**A crystal with a chosen transverse speed of sound among crystals of space group P-43m**

Here is how I searched the 10 crystals of space group P-43m for one with a transverse speed of sound of 2.5 km/s, to within 0.1 km/s. Each transverse speed of sound was calculated separately with PET-OMat-S in UPET. The table below lists the volume per atom of each candidate, taken from earlier calculations.

| candidate | volume per atom (Å³) |
|---|---|
| Ga3InAs4 | 25.26 |
| MgZn3Te4 | 30.80 |
| Ga4SbP3 | 23.00 |
| ZnHg3Se4 | 28.88 |
| Cd4TeS3 | 28.53 |
| Al4As3P | 22.84 |
| Ga3InP4 | 22.21 |
| GaIn3Bi4 | 38.80 |
| Ga3InSb4 | 31.63 |
| ZnBe3Se4 | 18.86 |

The choice was guided by earlier results for crystals of space group P-43m, where those with a larger volume per atom mostly have a lower transverse speed of sound.

To begin with I took Ga3InSb4, which gave 2.2 km/s.

To bring the value up, the next candidate needed a smaller volume per atom, so I took Cd4TeS3 (28.53 Å³), which gave 1.8 km/s.

Cd4TeS3 did not behave as the rule of thumb suggested and moved the result away from the target. Evidently the volume per atom is not the whole story, and I kept going. Being too low, the result pointed to a crystal with a smaller volume per atom. That was Ga4SbP3, at 23.00 Å³, with a result of 3.0 km/s.

A straight line through the last two results puts the target at a volume per atom of about 25.30 Å³. Of the crystals left, Ga3InAs4 comes nearest, at 25.26 Å³, and it gave 2.5 km/s.

This is therefore the crystal the search was meant to find, reached after four runs.